### Which thickness of a film with (100) faces gives ZrNi2Si2 (I4/mmm) the mean nearest-neighbour distance we want?

The task is to find the thickness of a film with (100) faces at which ZrNi2Si2 (I4/mmm) has a mean nearest-neighbour distance of 2.3394 Å, within 0.0008 Å. I use PBEsol in the unnamed plane-wave code for the calculations. For this exercise, runs are possible at 5.6, 7.5, 9.3 and 11.2 Å only.

Starting at 5.6 Å, I obtain 2.3261 Å. Too low on the first run, at a setting that cannot be pushed further: so the remaining candidates all lie on one side. The next run uses 7.5 Å and gives 2.3380 Å.

The direction is right but the step was not large enough. I continue to 11.2 Å and obtain 2.3432 Å. The target lies between the results at 7.5 Å and 11.2 Å, so I try 9.3 Å, which lies between them. It gives 2.3399 Å. This meets the target of 2.3394 Å within the tolerance, and the search stops.